Selection of a crystal of prescribed maximum zone-centre phonon frequency without LO shift from crystals that contain zirconium

Which of 9 crystals that contain zirconium has a maximum zone-centre phonon frequency without LO shift of 253.67 cm⁻¹ (tolerance 7.00 cm⁻¹)? Candidates are evaluated sequentially with r2SCAN+D3(BJ) in GPAW.

For guidance, the already known mean atomic mass of the candidates is tabulated below.

| candidate | mean atomic mass (u) |
|---|---|
| ZrPt3S8 (P-3m1) | 77.7 |
| ZrTe2 (CdI2 type) | 115.5 |
| ZrI4 (P-43m) | 119.8 |
| ZrHf3S8 (P-3m1) | 73.6 |
| ZrPbBr6 (P312) | 97.2 |
| ZrNb3S8 (P-3m1) | 52.2 |
| ZrSe2 (CdI2 type) | 83.1 |
| ZrS2 (CdI2 type) | 51.8 |
| ZrS3 (P2_1/m) | 46.9 |

Earlier results for crystals that contain zirconium show that a higher mean atomic mass mostly accompanies a lower maximum zone-centre phonon frequency without LO shift. This trend guides the choice of candidates.

The first calculation, for ZrNb3S8, yields 386.08 cm⁻¹. The next candidate, ZrSe2, has a higher mean atomic mass of 83.1 u, chosen because the last result was too high. Its result is 252.74 cm⁻¹. The crystal therefore matches the target of 253.67 cm⁻¹ within tolerance, after two runs.